Picking a crystal by its density of states near the Fermi level among films that contain hafnium

We search 13 films that contain hafnium for a density of states near the Fermi level of 0.42 states/eV per atom, within 0.03 states/eV per atom, calculating one candidate after another with r2SCAN in the unnamed code.

Here is the mean nearest-neighbour distance of each candidate, as found in earlier calculations.

| candidate | crystal structure | film | mean nearest-neighbour distance (Å) |
|---|---|---|---|
| HfPtGe2(010) | Pmn2_1 | 11.5 Å | 2.6075 |
| ZrHfAg(001) | – | 12 Å, Hf at the surface | 2.9760 |
| Hf6Al2CN(110) | C2/m | 12.7 Å | 2.3296 |
| HfP(11-20) | P6_3/mmc | 5.4 Å | 2.4857 |
| ZrHfCN(11-20) | R3m | 9.7 Å | 2.1963 |
| ScHfCu2(110) | P4/mmm | 6.8 Å | 2.6895 |
| ZrHf2NbSi4(100) | – | 11 Å, Nb at the surface | 2.6062 |
| Hf2GaCd(110) | – | 9 Å, Ga at the surface | 2.9577 |
| HfNi3(0001) | R-3m | 6.3 Å | 2.5595 |
| HfC(110) | rock salt | 4.9 Å | 2.2606 |
| HfNi2Si2(100) | I4/mmm | 7.4 Å | 2.3367 |
| Hf4N3(100) | I4/mmm | 11.2 Å | 2.2109 |
| HfTa2Si6(001) | C222 | 6.6 Å | 2.5665 |

For films that contain hafnium, earlier results point to a pattern: when the mean nearest-neighbour distance is larger, the density of states near the Fermi level is mostly higher as well. We choose candidates with that in mind.

The first calculation, for HfPtGe2(010), gives a density of states near the Fermi level of 0.50 states/eV per atom.

Too high. We move to a smaller mean nearest-neighbour distance and take HfNi3(0001), with 2.5595 Å, which gives 0.87 states/eV per atom.

HfNi3(0001) went the wrong way despite its mean nearest-neighbour distance. So mean nearest-neighbour distance alone does not decide it, and the search goes on. Since that is too high, we choose ZrHfCN(11-20), with a smaller mean nearest-neighbour distance of 2.1963 Å, and obtain 0.34 states/eV per atom.

A straight line through the last two results puts the target at a mean nearest-neighbour distance of about 2.2511 Å. The nearest remaining candidate is HfC(110), at 2.2606 Å, and it gives 0.42 states/eV per atom.

This is the crystal we were after, found after four runs.